Using GPAW at the PBEsol level, we search for the pressure at which CsO2 (I4/mmm) attains a density of states near the Fermi level of 2.07 states/eV per atom, to within 0.01 states/eV per atom. No settings other than 0, 2, 4 and 6 GPa were included in the calculations.

The first calculation, at 4 GPa, gives 2.00 states/eV per atom.
The value is too low. Since one run alone does not show which way to proceed, a further run is made at 6 GPa, which yields 1.94 states/eV per atom.
A straight line through the last two runs reaches the target at approximately 1.7 GPa. The nearest available setting, 2 GPa, gives 2.07 states/eV per atom.
With 2.07 states/eV per atom at 2 GPa, the target is met after three runs.